This search finds the strain along [0001] under uniaxial stress for which the maximum zone-centre phonon frequency without LO shift of Ta2CN (P-6m2) equals 623.1 cm⁻¹ within 3.0 cm⁻¹. Calculations: PBE, VASP 6.6.1. We can only run the calculations at -1.2, 0, +1.2 and +2.4 %.

The first run, at 0 %, gives 668.0 cm⁻¹. That is too high. We need a second point to see the trend and choose +2.4 %. The result is 625.0 cm⁻¹. That is close enough to 623.1 cm⁻¹. The search stops after two runs.